The question here is at which share of Ge replaced by C the transverse speed of sound of SiGe (zinc blende) reaches 3.836 km/s, to within 0.100 km/s. We answer it with PBE calculations in VASP 6.6.1. The calculations can only be run at the following settings: 0, 25, 75 and 100 %.

Our first calculation is at 75 %. The result is 5.494 km/s. The result lies above the target, but from a single run the right direction is unknown. A run at 25 % gives 4.118 km/s. We are closer but not there yet. Continuing in the same direction to 0 %, we find 3.847 km/s. That is close enough to the target of 3.836 km/s, and no further runs were needed. In total the search took three runs.